## Setting the volume per atom of Ba2PbO4 (I4/mmm) by pressure

Target: a volume per atom of 15.7 Å³ ± 0.1 Å³ for Ba2PbO4 (I4/mmm). Setting varied: pressure. Method: PET-OMat-S in UPET. Runs are available only at 0, 5, 10, 15 and 20 GPa.

We begin at 15 GPa and obtain 16.2 Å³.

Because pressure lowers the volume per atom, a value that is too high calls for a move toward 20 GPa. That run gives 15.7 Å³. The search is complete after two runs, since this value is within the tolerance.